The density of crystals that contain scandium and the choice of a candidate

Which of 8 crystals that contain scandium has a density of 5.6 g/cm³, within 0.1 g/cm³? The density is calculated with vdW-DF3-opt1 in Quantum ESPRESSO, one candidate at a time.

Known values of the mean atomic mass for the candidates are as follows.

| candidate | mean atomic mass (u) |
|---|---|
| Sc2Se3 (Pnma) | 65.37 |
| Sc2GeS (R-3m) | 48.65 |
| MgScNO (P4/mmm) | 24.82 |
| Sc2GeSe (R-3m) | 60.38 |
| Sc2GeTe (R-3m) | 72.54 |
| Sc2GeTe4 (I-4m2) | 96.13 |
| ScGaIn2O6 (P-6m2) | 44.03 |
| ScGeBiTe4 (I-4m2) | 119.57 |

Within crystals that contain scandium, earlier data show that crystals with a higher mean atomic mass mostly also have a higher density. This is used to direct the search.

First, Sc2GeTe is calculated, giving 5.3 g/cm³. The value lies below the target. The next candidate has a higher mean atomic mass: Sc2GeTe4, at 96.13 u, which gives 5.6 g/cm³. With the target at 5.6 g/cm³, this result is close enough, and the search concludes with this crystal.